### Determination of the biaxial strain in the (010) plane yielding a specified in-plane stress for Ti3NbO8 (P2/m)

For Ti3NbO8 (P2/m), the biaxial strain in the (010) plane that brings the in-plane stress to 1.570 GPa within 0.300 GPa was sought through calculations with SevenNet-l3i5 in SevenNet. Only the values -1, -0.5, +0.5 and +1 % can be sampled in the calculations.

The search was begun at −0.5 %, where −1.630 GPa was obtained. The result up to this point was too low. This, together with the fact that more stretching needs more tensile stress, led to +1 % being calculated next, and 3.134 GPa was obtained. A linear estimate from the last two runs places the target near +0.51 %. The run was made at +0.5 %, the closest setting available, and gave 1.588 GPa. The search was concluded at +0.5 %, where 1.588 GPa meets the target, after three runs.